The target is a minimum direct gap of 2.4 eV, within 0.1 eV. There are 12 crystals that contain gallium to choose from. Candidates are calculated one by one, using LDA in GPAW 26.7.0.

We start from known values. Earlier calculations give the volume per atom of all candidates, listed here.

| candidate | structure | volume per atom (Å³) |
|---|---|---|
| GaBP2 | R3m | 15.6 |
| GaS | P-6m2 | 20.8 |
| Y5GaN6 | P-6m2 | 15.5 |
| Ga2SbP | P-4m2 | 23.6 |
| AlGaIn2S6 | P-6m2 | 20.2 |
| GaAl3As4 | P-4m2 | 22.4 |
| Ga2InN3 | I-4m2 | 12.6 |
| GaAgTe2 | I-42d | 28.7 |
| Ga4SbP3 | P6_3mc | 21.8 |
| Sc2GaInO6 | P-3m1 | 11.7 |
| GaInTeSe | P3m1 | 28.2 |
| Al3Ga5S8 | P3m1 | 20.8 |

Among crystals that contain gallium, a larger volume per atom mostly goes with a smaller minimum direct gap. Earlier results show this. We use it to pick the next candidate.

1. First comes Ga2InN3. Its result is 0.8 eV.
2. This lies below the target. A smaller volume per atom should help. Sc2GaInO6 is taken next, with a volume per atom of 11.7 Å³. The result is 2.3 eV.

This is the crystal we were looking for.